The biaxial strain in the (110) plane at which TiCu (P4/nmm) reaches a chosen density

The target is a density of 6.518 g/cm³ for TiCu (P4/nmm), with a tolerance of 0.009 g/cm³, and the setting to be varied is the biaxial strain in the (110) plane. The calculations are done with PET-OMat-S in UPET. Runs can be carried out only at -0.75, 0, +0.75 and +1.5 %, so the answer has to be found among these settings.

As a starting point, a run at 0 % yields 6.449 g/cm³.
So far the value is too low. Since stretching a crystal usually lowers its density, the next setting should lie on the side that corrects this, and -0.75 % was chosen. It gave 6.513 g/cm³.
This is close enough to the target to end the search, which took two runs in total.